## Setting strain along [0001] under uniaxial stress to reach a chosen volume per atom in GaInN2 (R3m)

The aim is to find the strain along [0001] under uniaxial stress at which GaInN2 (R3m) attains a volume per atom of 13.45 Å³ (tolerance 0.01 Å³). Calculations with PBEsol in Quantum ESPRESSO are used to answer this. The runs were restricted to 0, +1.2, +2.4 and +3.6 %, and no other settings can be evaluated.

A first calculation is made at +3.6 %, with the result 13.62 Å³. At this stage the result is too high. It is known that stretching a crystal usually gives it more volume. The search therefore moves to +1.2 %, where the value is 13.44 Å³. The target is thereby reached within the tolerance, which ends the search after a total of two runs. Interpolation between the calculated points gives about +1.33 % for a value of exactly 13.45 Å³.